The question in this part is which of 11 crystals that contain erbium has a volume per atom of 11.08 Å³, within 0.60 Å³, where the volume per atom is calculated for one candidate at a time with PBEsol in VASP. Since the mean atomic mass is already available for every candidate, it is given in the following table.

```
candidate     structure  mean atomic mass (u)
ErNi2B2C         I4/mmm                  53.0
ErVC2              R-3m                  60.6
ErTaS2O2           R-3m                  74.1
ErMg          CsCl type                  95.8
ErZrC4             Pmmm                  51.1
ErTaC2             R-3m                  93.1
ErNbC2             R-3m                  71.0
ErYCdHg           F-43m                 142.3
ErPt5            P6/mmm                 190.4
ErGa3        Cu3Au type                  94.1
ErAuSn     half-Heusler                 161.0
```

Since earlier results for crystals that contain erbium show that a higher mean atomic mass generally comes with a larger volume per atom, this was used as a guide in the search. The first calculation was done for ErAuSn, and the result is 24.60 Å³. This is too high, so the next candidate should have a lower mean atomic mass: ErVC2, with a mean atomic mass of 60.6 u, which gives 11.17 Å³. That is within the tolerance, which identifies this crystal as the one being searched for.